This study addressed the pressure required for a lattice parameter b of 5.7100 Å in Ni4Si3Ge (P2_1), within 0.0030 Å. The lattice parameter b was calculated with MACE-MPA-0 using MACE 0.3.16. Only the settings 0, 2, 4, 6 and 8 GPa were available for the calculations.

The first run, at 0 GPa, gave 5.7549 Å.

The next step followed from the fact that pressure usually shortens the lattice parameters. Given that the value so far was too high, 4 GPa was evaluated and produced 5.7170 Å.

Since the last change was in the correct direction but too small, we continued to 8 GPa and obtained 5.6838 Å.

Since the target fell between the values obtained at 4 GPa and 8 GPa, an intermediate run at 6 GPa followed and yielded 5.6998 Å.

The results for 4 GPa and 6 GPa, adjacent among the available settings, enclosed the target of 5.7100 Å, but both missed the tolerance. With 5.7170 Å, 4 GPa was the closer of the two. A linear estimate between them located the target near 4.8 GPa.